# Finding the share of Hf replaced by Ti that gives ZrHf3TeSe7 (single layer) a target lattice parameter a

The question is which share of Hf replaced by Ti gives ZrHf3TeSe7 (single layer) a lattice parameter a of 3.797 Å, within 0.009 Å. Runs at several settings with PBE in CP2K 2026.2 answer it. For reference, the available settings are 0, 33.3, 66.7 and 100 %, and no others.

At 66.7 %, the first calculation yields 3.676 Å. Since the result is too low and the direction is not yet known, the next run is at 0 %. It yields 3.801 Å. This lies within the tolerance, so the search ends after two runs. The exact target of 3.797 Å would lie at about 2.1 %, by interpolation between the runs.